### Matching the lattice parameter c of BaSi2 (P6/mmm) to a goal through the pressure

We want to find the pressure at which BaSi2 (P6/mmm) has a lattice parameter c of 4.9428 Å, give or take 0.0030 Å. To find it, we run PBEsol calculations in the unnamed plane-wave code. The available settings are limited to 0, 0.5, 1, 1.5 and 2 GPa.

At 0 GPa, the first calculation yields 4.9946 Å. Our current value is too high, and pressure usually shortens the lattice parameters. The search therefore moves to 0.5 GPa, which gives 4.9760 Å. A linear estimate from the last two runs points to about 1.39 GPa. The nearest setting we can use is 1.5 GPa, and it gives 4.9444 Å. This lies within the tolerance around the target of 4.9428 Å, and the search stops after three runs.

To close this part, the table below shows each of the runs in turn, in the order they were made.

```
pressure (GPa),c (Å)
0,4.9946
0.5,4.9760
1.5,4.9444
```